We seek the biaxial strain in the (100) plane at which AlGa5In2N8 (Cm) attains a minimum direct gap of 2.137 eV, within 0.020 eV, using GLLB-SC calculations in GPAW 26.7.0. All structures had been relaxed beforehand at the PBEsol level. Calculations are, however, available only at 0, +1.5, +3 and +4.5 %, so the answer must be drawn from these settings alone.

A first calculation at 0 % produces 2.255 eV. At the extreme setting tried first, the value came out too high. This leaves only the settings on one side of it, and of these +1.5 % is the next to be tried, yielding 2.221 eV. A linear estimate from the last two points places the target near +5.2 %, so the next run is at +4.5 %, the closest setting available. It gives 1.950 eV. Drawing a straight line through the two most recent results, one expects the target at roughly +2.4 %. At +3 %, the nearest available setting, the value is 2.148 eV. This falls within the tolerance, and the search concludes after four runs.